## Target change in volume per atom of InAgBr2 (R3m) via control of pressure

This search determines the pressure that brings the change in volume per atom of InAgBr2 (R3m) to -6.51 %, within 0.90 %. Calculations use PBEsol and are performed in Quantum ESPRESSO 7.5. Runs are available only at the following settings: 1, 2, 3 and 4 GPa.

First run: setting 2 GPa, result -15.00 %.

The value is too low, and the direction of change is not yet known. A second run at 1 GPa gives -6.39 %.

This value lies within the tolerance around the target of -6.51 %, so the search stops here.

Between the calculated points, -6.51 % would be reached near 1.01 GPa, as obtained by interpolation.